### Finding the share of In replaced by Ga that gives In4SbP3 (P-43m) a chosen volume per atom

For In4SbP3 (P-43m), the volume per atom should reach 25.2 Å³, give or take 0.3 Å³. The setting varied is the share of In replaced by Ga, and each run uses r2SCAN in the unnamed code. Runs are available only at the following settings: 0, 25, 50, 75 and 100 %.

The first calculation is done at 0 % and comes out at 27.9 Å³. Since the first value, taken at one end of the available settings, was too high, the remaining candidates all lie on a single side. Next comes 25 %, and it gives 26.4 Å³.

Drawing a straight line through the last two results puts the target near 45 %. The closest setting on offer is 50 %, and it gives 25.0 Å³. That falls within the tolerance, which completes the search in three runs.